Here we search for the pressure that gives CaZn2P2 (P-3m1) a basal-plane lattice thermal conductivity at 300 K of 15.2 W/(m K), to within 0.4 W/(m K). The calculations are done with PBEsol, using GPAW. It helps to know from the start that runs are possible only at 0, 5, 10 and 20 GPa and at no setting in between.

As a starting point we choose 0 GPa, and the calculation gives 7.9 W/(m K). A value that is too low at an extreme setting narrows the search a good deal: only the settings on one side are left. Following this, we move on to 5 GPa. The calculation gives 10.9 W/(m K). A straight line through the last two runs reaches the target at about 12.2 GPa. The nearest setting available is 10 GPa, and it gives 13.0 W/(m K). If we draw a straight line through the last two results, it meets the target at roughly 15.2 GPa. We take the closest available setting, 20 GPa, and get 15.3 W/(m K). Because this is within the tolerance, the search is finished after four runs.